Using VASP with rev-vdW-DF2, we search for the pressure at which Nb2WS6 (P-6m2) reaches a change in volume per atom of −3.15 %, within 0.10 %. Calculations are available only at the following settings: 0.5, 1, 1.5 and 2 GPa.

Our starting point is 1 GPa, which gives −2.20 %. This lies above the target. To learn which way the value moves, we add a run at 1.5 GPa, and it gives −3.12 %. The result lies within the tolerance, so no further runs are needed.